The question is which of 13 films that contain indium reaches a surface energy of 0.65 J/m² within 0.02 J/m². Calculations with r2SCAN in VASP address one candidate at a time. Previously calculated mean nearest-neighbour distances of the candidates are as follows.

```
candidate	crystal structure	film	mean nearest-neighbour distance (Å)
Ga3In2As4P(11-20)	R3m	6.1 Å	2.45
AlIn2As3(100)	I-4m2	10.5 Å	2.54
InSb(11-20)	wurtzite	6.9 Å	2.83
Al2InSb3(100)	Imm2	4.4 Å	2.65
AlInSbP(11-20)	R3m	10.8 Å	2.47
GaIn2Te3(100)	C2/m	6.4 Å	2.91
GaIn2SbAs2(010)	Imm2	6.4 Å	2.57
Cr2In(110)	I4/mmm	8.5 Å	2.33
AlIn2Sb2As(010)	Imm2	13.2 Å	2.64
AlGaInP3(010)	Cm	5.9 Å	2.37
AlInBSb3(010)	Cm	6.2 Å	2.44
GaIn4As5(100)	I-4	14.2 Å	2.59
InCuSe2(110)	I-42d	4.1 Å	2.44
```

Guide for the choice: in earlier results on films that contain indium, those with a larger mean nearest-neighbour distance mostly had a lower surface energy.

Candidate 1, Ga3In2As4P(11-20): surface energy 0.69 J/m².

A candidate with a larger mean nearest-neighbour distance should bring the value down. The next one is AlInSbP(11-20), whose mean nearest-neighbour distance is 2.47 Å, and it gives 0.65 J/m².

This is the crystal that was sought. The search ends.